Goal: find among 8 crystals of three elements one with a mean nearest-neighbour distance of 2.461 Å within 0.030 Å. Candidates are calculated one after another using SevenNet-0 in SevenNet 0.13.0.

Each candidate's mean atomic mass is known in advance:

```
candidate,structure,mean atomic mass (u)
VCo2Ni,R-3m,57
Fe2PdPt,Cmcm,103
ZrVN2,P4/mmm,43
GeSnO3,cubic perovskite,48
LaMn2Si2,I4/mmm,61
In8Ag3Au,Pm-3m,120
Pb6Te5O,C2/m,158
Al5AsP4,I-4,33
```

Guide for this search: among crystals of three elements, those with a higher mean atomic mass mostly have a larger mean nearest-neighbour distance. This comes from earlier results.

The first candidate is Pb6Te5O. Its mean nearest-neighbour distance comes out as 2.972 Å. That is too high. Next comes a crystal with a lower mean atomic mass: LaMn2Si2, at 61 u. It gives 2.538 Å. Drawing a straight line through the last two results gives a mean atomic mass of about 44 u. ZrVN2, at 43 u, is the nearest candidate left. Its result is 2.181 Å. The two latest results on a straight line point to a mean atomic mass near 57 u. Of the remaining crystals, VCo2Ni is closest, with 57 u. It gives 2.426 Å. Search ended without a match. From the results so far and the search rule, the wanted crystal should have a mean atomic mass between 57 u and 61 u. No untried candidate has a mean atomic mass in that range. Closest result: VCo2Ni, at 2.426 Å.